## Which share of Te replaced by S yields the wanted volume per atom for VMo3Te8 (Pm)

At what share of Te replaced by S does VMo3Te8 (Pm) have a volume per atom of 19.58 Å³, within 0.40 Å³? rVV10 runs in the unnamed plane-wave code are used to find out. The available settings are 0, 37.5, 50, 75 and 100 %, and nothing in between can be run.

At 0 %, the first result is 26.14 Å³. Already at an end of the range, the first run gave a value that is too high. That leaves settings on one side only. Next is 37.5 %, which gives 23.32 Å³. Right direction, too short a step. Moving on to 50 % gives 22.22 Å³. Drawing a straight line through the last two results puts the target at about 80 %. The run at 75 %, the nearest setting, gives 20.65 Å³. The last two results, joined by a straight line, point to about 92 %. At 100 %, the closest setting, the value is 18.44 Å³. The search ends without a match. Between the neighbouring settings 75 % and 100 % the target of 19.58 Å³ is crossed, yet both results miss the tolerance. 75 % comes closest, at 20.65 Å³. Linear interpolation puts the target near 87 %.